I looked for the biaxial strain in the (0001) plane that brings the band gap of Ga3InSe3S (P3m1) to 0.643 eV, within 0.030 eV, using LDA in SIESTA and trying one setting after another. Runs are possible only at -1.6, -0.8, 0, +0.8 and +1.6 %, so that is the set of settings to choose from.

To begin with I tried +0.8 %, which gave 0.470 eV.

Since the result was too low and one point alone gives no direction, I added a run at 0 %, which came out at 0.628 eV. Since this lies within the tolerance, the search was complete after two runs.